# Setting the density of V2AlC (P6_3/mmc) by means of biaxial strain in the (0001) plane

The task is to find the biaxial strain in the (0001) plane at which the density of V2AlC (P6_3/mmc) reaches 4.87 g/cm³, within 0.01 g/cm³. Calculations with r2SCAN in VASP answer this. Calculations are available only at -2, -1, 0, +1 and +2 %.

At 0 %, the first run gives 4.94 g/cm³.

A result that is too high calls for a change of setting. The change is chosen because stretching a crystal usually lowers its density. +2 % is taken next. It yields 4.81 g/cm³.

A linear estimate from the last two runs puts the target near +1.1 %. The closest setting that can be used is +1 %. The run there gives 4.87 g/cm³.

This is within the tolerance. The search ends here.